**Screening of crystals of three elements for a given refractive index**

Calculations with PBE+D3(BJ) in VASP are used to find which of 12 crystals of three elements has a refractive index of 1.896 to within 0.040, treating one candidate at a time.

For each candidate, the band gap has already been calculated. The values are as follows.

```
candidate,structure,band gap (eV)
NbS2Br2,C2/m,1.3
W2TeS3,Pmc2_1,0.8
ZrSn2S6,P-3m1,0.9
CdHgCl4,P-4m2,1.9
ZnSn3O4,Amm2,0.7
SnPN3,Amm2,1.4
AlBiO3,cubic perovskite,1.6
Be4I5Br3,P1,4.2
AlIO,Pmmn,2.2
SrHBr,P4/nmm,3.7
ScAlO3,R3m,2.8
YScO3,P3m1,3.6
```

For crystals of three elements, the refractive index is mostly lower where the band gap is larger, according to earlier results. This relation informs the selection. Beginning with W2TeS3, the calculation yields a refractive index of 3.604. This is above the target, so a crystal with a larger band gap is taken next. The choice is Be4I5Br3, whose band gap is 4.2 eV, and it gives 1.895. This satisfies the tolerance, so the crystal is the one sought. The search required two runs in total.